Among 10 crystals of space group R-3m that contain boron, one was sought whose density came to 8.901 g/cm³, to within 0.200 g/cm³. The candidates were calculated one by one with PBE, using ABINIT 10.8.3.

Already known for all candidates was the mean atomic mass, as shown in the following table.

| candidate | mean atomic mass (u) |
|---|---|
| Sc2TiB6 | 22.52 |
| ZrHf2B6 | 57.01 |
| ZrTi2B6 | 27.98 |
| TaMo2B6 | 48.63 |
| Ta2MoB6 | 58.08 |
| Y2HfB6 | 46.80 |
| Ta2AlB6 | 50.42 |
| Lu2ZrB6 | 56.22 |
| Zr2TiB6 | 32.80 |
| Zr2HfB6 | 47.31 |

In choosing among the candidates, use was made of earlier results for crystals of space group R-3m that contain boron: those with a higher mean atomic mass had mostly shown a higher density.

1. Starting with Zr2TiB6, the calculation gave 5.576 g/cm³.
2. As the value was below the target, Ta2AlB6 was calculated next, having a higher mean atomic mass, 50.42 u. It gave 9.266 g/cm³.
3. By a linear estimate through the last two results, the target lay at a mean atomic mass of about 48.68 u. Of those not yet calculated, TaMo2B6, at 48.63 u, came closest. It gave 8.999 g/cm³.

The crystal examined last was accordingly the one being looked for.